The question here is at which strain along [0001] under uniaxial stress the volume per atom of CaMg2Bi2 (P-3m1) reaches 28.23 Å³, within 0.04 Å³. It is answered with LDA calculations in VASP 6.6.1. For this question the available runs cover -1.5, 0, +1.5 and +3 % only.

At +3 %, the starting point, the calculation yields 28.95 Å³.

The value so far is too high, and since stretching a crystal usually gives it more volume, the next setting to try is +1.5 %, which gives 28.70 Å³.

A straight line through the last two runs reaches the target at about -1.3 %. The nearest available setting is -1.5 %, which gives 28.21 Å³.

This result lies within the tolerance, and the search ends.